This section determines, by PBEsol calculations in SIESTA, the thickness of a film with (100) faces that brings the ionisation energy of LaAgSO (P4/nmm) to 3.943 eV with a tolerance of 0.008 eV. The crystal structures were relaxed beforehand with PBE, a different method from the one used for the values here. Runs may be carried out at 4.1, 8.2, 12.3 and 16.4 Å, and at no other settings.

A first calculation at 8.2 Å returns 4.002 eV. Too high so far. A second run, needed to establish the direction, is made at 4.1 Å and returns 4.695 eV.

The change was in the wrong direction. A run on the opposite side, at 16.4 Å, gives 3.923 eV. The runs at 8.2 Å and 16.4 Å now bracket the target. A run at the intermediate setting 12.3 Å gives 3.942 eV. With 3.942 eV at 12.3 Å, the target of 3.943 eV is met. The search is complete after four runs.